Which of 15 crystals of two elements has an effective electron mass of 0.598 mₑ, within 0.020 mₑ? The effective electron mass is calculated with mBJ in VASP, one candidate at a time. Geometries come from a prior relaxation with PBEsol.

Earlier calculations give the band gap for each candidate, as follows.

```
candidate,structure,band gap (eV)
LiI,rock salt,5.381
SiC,P3m1,2.710
ZnTe,R3m,2.573
Ta2O5,Pmmn,3.579
MgSe,zinc blende,4.048
K2S,Pnma,4.853
ZnS,R3m,3.836
ZrO2,I4_1/amd,4.908
Si3N4,P31c,6.122
Li2S,Pnma,5.177
NaF,rock salt,11.105
SiO2,I-42d,9.053
Ge3N4,P31c,3.727
Si3N4,P6_3/m,5.789
TeO3,R-3c,2.482
```

Earlier results for crystals of two elements show that a larger band gap mostly goes with a larger effective electron mass. This guides the choice of candidates.

The search starts with Ge3N4, which gives 0.307 mₑ.

The result lies below the target, so Si3N4 (P31c) is tried next, as its band gap is larger (6.122 eV). It gives 0.584 mₑ.

This is within the tolerance, and the search stops at this crystal after two runs.